### Search over biaxial strain in the (010) plane for a specified density of YTaO4 (P2/c)

At what biaxial strain in the (010) plane does YTaO4 (P2/c) have a density of 7.20 g/cm³, within 0.01 g/cm³? This is determined by calculation, using PET-OMat-S in UPET. Runs are limited to -1, 0, +1 and +2 %, and no intermediate settings are available.

We began at -1 %, which gives 7.40 g/cm³. The value so far is too high. Since stretching a crystal usually lowers its density, the next setting is +1 %, on the side this indicates. It gives 7.26 g/cm³. A straight line through the last two runs reaches the target at about +1.9 %. The nearest available setting is +2 %, which gives 7.20 g/cm³. That lies within tolerance, and no further runs are needed.